We want the band gap of Sn2IF3 (Cmcm) to be 2.97 eV, within 0.01 eV, and vary the strain along [100] under uniaxial stress to get there. The calculations use HSE06@PBE in GPAW. All structures used here come from an earlier relaxation with PBEsol. Possible runs are restricted to the settings -0.5, 0, +0.5 and +1 %.

Starting at +0.5 %, the value comes out as 3.00 eV.

That is higher than wanted, but from one run the direction is unclear. A run at -0.5 % gives 2.93 eV.

A linear estimate through the two latest runs points to about +0.07 %. Taking the nearest setting, 0 %, we obtain 2.97 eV.

This is within the tolerance, so the search stops here.